# Screening crystals that contain germanium for a specified band gap

With HSE06 in VASP 6.6.1, 12 crystals that contain germanium are calculated one at a time until a band gap within 0.10 eV of 0.64 eV is found. The structures used here come from an earlier relaxation carried out with PBE. The mean atomic mass of each candidate is already known and is listed below.

```json
[
  {"candidate": "Ti2GeO6", "structure": "C2", "mean atomic mass (u)": 29.37},
  {"candidate": "Li2GeTeO6", "structure": "R3", "mean atomic mass (u)": 31.01},
  {"candidate": "EuGeN2", "structure": "P3m1", "mean atomic mass (u)": 63.15},
  {"candidate": "GeBi2Te3Se", "structure": "Imm2", "mean atomic mass (u)": 136.05},
  {"candidate": "Si7Ge", "structure": "Pm", "mean atomic mass (u)": 33.65},
  {"candidate": "ZrGe2N4", "structure": "R3m", "mean atomic mass (u)": 41.79},
  {"candidate": "GeSb2Se4", "structure": "I-4m2", "mean atomic mass (u)": 90.29},
  {"candidate": "GeTe", "structure": "NiAs type", "mean atomic mass (u)": 100.11},
  {"candidate": "SiGe7", "structure": "Amm2", "mean atomic mass (u)": 67.06},
  {"candidate": "Si3Ge7", "structure": "R3m", "mean atomic mass (u)": 59.27},
  {"candidate": "SiGe2", "structure": "Cmcm", "mean atomic mass (u)": 57.78},
  {"candidate": "Ge2PbSe3", "structure": "P-3m1", "mean atomic mass (u)": 98.23}
]
```

Earlier work on crystals that contain germanium shows that a higher mean atomic mass is mostly found together with a smaller band gap, and this is used to direct the search.

Ge2PbSe3 is calculated first, giving a band gap of 0.42 eV.

Since the value lies below the target, GeSb2Se4 is chosen for its lower mean atomic mass of 90.29 u. Its result is 0.00 eV.

Against the rule of thumb, GeSb2Se4 lies further from the target than before. The mean atomic mass evidently does not decide the matter alone, and the search goes on. Since the value lies below the target, SiGe7 is chosen for its lower mean atomic mass of 67.06 u. Its result is 0.70 eV.

This is the crystal that was sought, and the search ends.